From a set of 12 crystals of space group I4/mmm, a crystal with a Sommerfeld coefficient of 2.73 mJ/(K²·mol of atoms) (tolerance 0.30 mJ/(K²·mol of atoms)) is sought. The calculations are carried out with PBEsol+DMFT in w2dynamics, for one candidate at a time. Relaxation of the crystal structures had been carried out beforehand with r2SCAN. DMFT describes the paramagnet at 600 K.

Earlier calculations provide the quasiparticle mass enhancement for every candidate, as given in the following table.

| candidate | mass enhancement |
|---|---|
| ZrTi2N3 | 1.2 |
| V2Al | 1.3 |
| ZrCo2Si2 | 1.2 |
| TaCo2Si2 | 1.2 |
| InNi4Sn2Sb | 1.2 |
| Sc2Al4FeGe2 | 1.1 |
| Nb2Cu3 | 1.1 |
| V7Ru | 1.3 |
| HfCo2Si2 | 1.2 |
| TiCo2Si2 | 1.3 |
| Al2CoNi5 | 2.0 |
| TiGa5Fe2 | 4.1 |

In earlier results for crystals of space group I4/mmm, those with a larger quasiparticle mass enhancement have, for the most part, a larger Sommerfeld coefficient. The selection of candidates takes this into account.

The initial calculation, for ZrCo2Si2, returns 1.51 mJ/(K²·mol of atoms). With the value too low, V2Al is chosen next for its larger quasiparticle mass enhancement of 1.3. The calculation returns 2.67 mJ/(K²·mol of atoms). This lies within the tolerance around the target of 2.73 mJ/(K²·mol of atoms), so this crystal is the one sought. The search required two runs.